We look among 11 crystals that contain magnesium for one with a band gap of 1.70 eV, within 0.20 eV. The band gap is calculated with PBEsol in ABINIT, one candidate after another.

For each candidate, the mean nearest-neighbour distance is already known from earlier calculations, and we list it below.

```
candidate,structure,mean nearest-neighbour distance (Å)
MgCd5Se4S2,P3m1,2.571
KMgAs,P4/nmm,2.955
MgGeO3,R-3,1.906
MgAu,CsCl type,2.822
Mg3As2,P-3m1,2.665
MgO,rock salt,2.107
NaMgF3,cubic perovskite,2.118
Li2MgIn,Heusler,2.875
MgZnO2,Cmmm,1.945
Li5Mg3,Cmmm,2.939
Sr3MgO,Pm-3m,2.835
```

The search is guided by a trend seen in earlier results for crystals that contain magnesium, namely that those with a larger mean nearest-neighbour distance mostly have a smaller band gap. For MgAu, the first candidate, the calculation yields 0.00 eV. We are below the target, so a crystal with a smaller mean nearest-neighbour distance comes next. For MgCd5Se4S2, with 2.571 Å, the value is 0.76 eV. Too low. Following the rule of thumb, we move to a smaller mean nearest-neighbour distance and calculate NaMgF3 (2.118 Å), which gives 5.97 eV. The search ends here without a match. Taken together, the results so far and the rule that guided the search place the wanted crystal at a mean nearest-neighbour distance between 2.118 Å and 2.571 Å. However, none of the candidates still untried falls in that interval. The nearest result came from MgCd5Se4S2, with 0.76 eV.